**Selecting one of the crystals that contain indium by its maximum zone-centre phonon frequency without LO shift**

The problem is to find which of 11 crystals that contain indium has a maximum zone-centre phonon frequency without LO shift of 169.67 cm⁻¹, within 20.00 cm⁻¹. The maximum zone-centre phonon frequency without LO shift is calculated with PET-MAD-S 1.6+D3(BJ) in UPET, for one candidate at a time.

The table below lists the volume per atom of the candidates, as obtained in earlier calculations.

```
candidate          volume per atom (Å³)
AlInP2 (P3m1)                     22.71
AlIn4As5 (R3m)                    26.85
YAl2InN4 (Pmm2)                   10.86
Sr2TaInN4 (C2/m)                  13.87
Ga3In3WO12 (R3)                   11.22
InSb (wurtzite)                   34.39
ScInN2 (Pna2_1)                   14.80
In2SeS (P-6m2)                    27.67
ScAl2InN4 (R-3m)                   9.96
Al3GaIn2N6 (Cm)                   12.02
GaInO3 (P6_3/mmc)                 11.41
```

The choice is guided by a tendency seen in earlier results for crystals that contain indium: a larger volume per atom mostly goes with a lower maximum zone-centre phonon frequency without LO shift.

1. The search starts at YAl2InN4, whose calculated maximum zone-centre phonon frequency without LO shift is 719.77 cm⁻¹.
2. As the result is too high, we proceed to InSb, whose volume per atom of 34.39 Å³ is larger. The calculation gives 179.44 cm⁻¹.

The result matches the target of 169.67 cm⁻¹ within the tolerance, so this is the crystal we were looking for.